For MoSeS (R3m), we look for the biaxial strain in the (0001) plane giving a mean nearest-neighbour distance of 2.431 Å, accepting results within 0.001 Å. The calculations use PBE+D3(BJ) in VASP. Calculations can be carried out only at -2, -1, 0, +1 and +2 %, so any answer is restricted to these settings.

We start at -1 %, which gives 2.438 Å. At this point the result is too high. It is known that stretching a crystal usually moves its atoms apart, so the search moves to -2 %, obtaining 2.431 Å. The result is close enough to 2.431 Å, and the search stops here after two runs.